Tuning the onset of strong absorption of Bi2TeSe2 (R-3m) by strain along [0001] under uniaxial stress

At which strain along [0001] under uniaxial stress does the onset of strong absorption of Bi2TeSe2 (R-3m) come to 1.713 eV? The answer is found by calculations with r2SCAN+D3(BJ) (shifted to the HSEsol gap) in VASP. A deviation of up to 0.006 eV is accepted. Calculations are restricted to the settings 0, +1.2, +2.4 and +3.6 %.

At +2.4 %, the first run gives 1.794 eV.

The value is too high. One run is not enough to know which way to go. A second run at 0 % provides this. It gives 1.709 eV.

The result matches the target of 1.713 eV within the tolerance. No further runs are needed.

An interpolation between the runs puts the exact value of 1.713 eV at about +0.11 %.